A crystal with a mean nearest-neighbour distance of 2.69 Å, within a tolerance of 0.02 Å, is sought among 9 crystals of space group R3m. Calculations are performed one crystal at a time, with PET-OMat-S in UPET.

For guidance, the mean atomic mass of every candidate, known in advance, is tabulated below.

| candidate | mean atomic mass (u) |
|---|---|
| BSbN2 | 40 |
| Sc3HfCu8 | 68 |
| AlInBiSb | 118 |
| ZrTi2Cr2N5 | 36 |
| Ga3AlAs4 | 67 |
| Si5GeC2 | 30 |
| Y2Sc4InN7 | 41 |
| MgAl4As4Se | 51 |
| Co2NiPd2 | 78 |

Among crystals of space group R3m, a higher mean atomic mass has mostly been found together with a larger mean nearest-neighbour distance in earlier results, and the search is guided accordingly.

1. The search begins with BSbN2, giving 1.74 Å.
2. Being below the target, the result points to a higher mean atomic mass. For Co2NiPd2 (mean atomic mass 78 u), the calculation gave 2.53 Å.
3. To bring the value up, the next pick had a higher mean atomic mass. It was AlInBiSb, whose mean atomic mass was 118 u, and the result was 2.76 Å.

The range from 78 u to 118 u is indicated for the mean atomic mass of the wanted crystal by the results so far and by the rule used to guide the search. No untried candidate is found in that range, so the search is closed without a result. The closest value obtained was that of AlInBiSb, 2.76 Å.